To find out which pressure gives BaCrSb2 (I4/mmm) a volume per atom of 27.72 Å³, within 0.20 Å³, we carry out a series of PBE calculations in VASP. Calculations are available only at the following settings: 0, 2, 4 and 6 GPa.

The first run, at 0 GPa, gives 30.25 Å³.

The value so far is too high. Since pressure lowers the volume per atom, the next setting to try is 4 GPa, which gives 27.82 Å³. This is close enough to 27.72 Å³ to end the search, which took two runs in total.